**Mean nearest-neighbour distance of TaNb2AsO10 (Pm) as a function of strain along [010] under uniaxial stress**

For TaNb2AsO10 (Pm), the aim is a mean nearest-neighbour distance of 1.850 Å within 0.001 Å, reached by varying the strain along [010] under uniaxial stress. The runs use PET-OMAD-S in UPET 0.3.1. Runs can be carried out at -3, -2, -1 and 0 %, and at no other setting.

Starting at 0 %, the calculation returns 1.861 Å.
It is known that stretching a crystal usually moves its atoms apart. As the result so far is too high, the search moves to -2 %, where the value is 1.850 Å.
This is within the tolerance, and the search ends after two runs.